# Volume per atom of GaCuSe2 (I-42d) as a function of pressure

At which pressure does GaCuSe2 (I-42d) reach a volume per atom of 21.9 Å³, within 0.1 Å³? This is determined by calculations with PBE in CP2K. Calculations are available only at 0, 1, 2, 3 and 4 GPa.

At 0 GPa, the first calculation yields 23.0 Å³.

Value so far: too high. Physically, pressure lowers the volume per atom. The search therefore moves to 2 GPa, with the result 22.3 Å³.

The last two runs, joined by a straight line, give an estimate of 3.1 GPa. At 3 GPa, the nearest setting available, the result is 22.0 Å³.

With 22.0 Å³ at 3 GPa, the target of 21.9 Å³ is met after three runs.